Minimum direct gap of MgSiO3 (R-3) as a function of thickness of a film with (0001) faces

Using VASP with r2SCAN, runs for MgSiO3 (R-3) at different values of thickness of a film with (0001) faces are made until the minimum direct gap comes within 0.006 eV of 4.710 eV. Only 4.6, 9.1, 13.7 and 18.3 Å are available as settings for the runs.

First run at 4.6 Å: 3.917 eV. With the starting run at the edge of the range and its value too low, all remaining candidates lie on one side. Result for 13.7 Å: 4.723 eV. Between 4.6 Å and 13.7 Å the value must cross the target. A run at 9.1 Å, in that interval, gives 4.708 eV. Close enough to 4.710 eV. Done after three runs.